Among 11 crystals of space group P4/mmm that contain arsenic, which one has a bulk modulus of 38 GPa, within 3 GPa? Calculations with PET-OMat-S in UPET 0.3.1 check one candidate at a time. The table below gives the mean nearest-neighbour distance for each candidate. The values come from earlier calculations.

| candidate | mean nearest-neighbour distance (Å) |
|---|---|
| NaLaAsI | 3.095 |
| NaAs | 2.998 |
| GaAlAs2 | 2.672 |
| CsCu4As3 | 2.585 |
| AlInAs2 | 2.771 |
| VPb2AsO6 | 2.116 |
| AlPbAsSe | 2.858 |
| AlGeAsSe | 2.709 |
| Ba2InAsO6 | 2.154 |
| CsHg4As3 | 2.946 |
| ScAlAs2 | 2.701 |

The rule for crystals of space group P4/mmm that contain arsenic is simple. A larger mean nearest-neighbour distance mostly comes with a lower bulk modulus. So mean nearest-neighbour distance guides the search.

1. Start with AlGeAsSe. The result is 71 GPa.
2. That is too high. So a crystal with a larger mean nearest-neighbour distance is next: NaAs, with 2.998 Å. It gives 46 GPa.
3. From the last two results, a straight line points to a mean nearest-neighbour distance near 3.090 Å. NaLaAsI is nearest among the rest, at 3.095 Å. It gives 38 GPa.

The result meets 38 GPa. This is the crystal we sought, found after three runs.